Among 16 crystals that contain hafnium, one with a formation energy of −1.87 eV/atom is sought, within 0.09 eV/atom. The formation energy comes from r2SCAN runs in VASP, one candidate after the other.

Known values of the mean nearest-neighbour distance, from earlier calculations:

```
candidate,structure,mean nearest-neighbour distance (Å)
MgSc2HfO6,Imm2,2.0130
Ba4ZrHf2TiO12,P4/mmm,2.2117
HfTiO4,I4_1md,1.9726
HfPbBi2O6,Pmm2,2.1307
HfTaNbN3,P3m1,2.2052
Sr3Hf2TiO9,P4/mmm,2.1631
Ba3HfSnO7,I4mm,2.2384
HfTaRu2O8,C2/m,2.0038
ZrHf3TiN5,Imm2,2.2199
Hf4CN3,C2/m,2.2555
Zr2Hf4P5C,Cm,2.4875
KScHf2O6,Amm2,2.0849
HfTi3O8,C2/m,1.9658
KHf2AsO6,Amm2,2.0427
Hf3GeO8,Pmmm,2.0071
HfTiSiGe,Pm,2.5689
```

Earlier results for crystals that contain hafnium suggest that a larger mean nearest-neighbour distance usually comes with a higher formation energy. The search uses this. The first candidate is HfTaRu2O8, with a formation energy of −2.33 eV/atom. The result falls short of the target, so a crystal with a larger mean nearest-neighbour distance follows. KScHf2O6, with 2.0849 Å, gives −3.45 eV/atom. Contrary to the guide, KScHf2O6 moves the result away from the target. Other factors besides the mean nearest-neighbour distance matter here. The search continues. Since the value is too low, Hf4CN3 is tried next for its larger mean nearest-neighbour distance of 2.2555 Å. It gives −1.84 eV/atom. That matches −1.87 eV/atom within the tolerance. The search stops after three runs.